We look for a crystal among 9 crystals of space group Imm2 that contain phosphorus whose shear modulus is 32 GPa, to within 3 GPa. Each candidate is calculated in turn with PET-OMat-S, using UPET.

The table below gives the volume per atom of the candidates, as obtained in earlier calculations.

```
candidate	volume per atom (Å³)
Ta2AsP	16.74
Al2GaP2N	17.14
TaVAsP	15.67
Al5As4P	22.98
Al3In2AsP4	23.37
Ga5P4N	18.77
GaIn2Sb2P	30.66
NbVP2	14.78
Ga7Sb4P3	25.85
```

For crystals of space group Imm2 that contain phosphorus, previous results indicate that the shear modulus is mostly lower where the volume per atom is larger. This trend is used to choose candidates.

For Al3In2AsP4, the first crystal calculated, the result is 39 GPa.

Since the value is too high, the next candidate is Ga7Sb4P3, with a larger volume per atom of 25.85 Å³. Its result is 33 GPa.

This is the crystal that was looked for, so the search ends here.